**Adjusting strain along [0001] under uniaxial stress to reach a target band gap in Zn4Hg4SeS7 (P3m1)**

This section finds the strain along [0001] under uniaxial stress at which the band gap of Zn4Hg4SeS7 (P3m1) comes to 1.17 eV, within 0.01 eV, using calculations with HSE06 in the unnamed plane-wave code. Before these calculations, the structures were relaxed with a different method, PBE. Calculations are available only at -4.5, -3, -1.5 and 0 %.

A first run at 0 % yields 1.05 eV.

The search began at the end of the range of settings, where the result came out too low. This leaves settings on one side only. With −3 % the calculation gives 1.17 eV. This meets the target of 1.17 eV within the tolerance, which ends the search.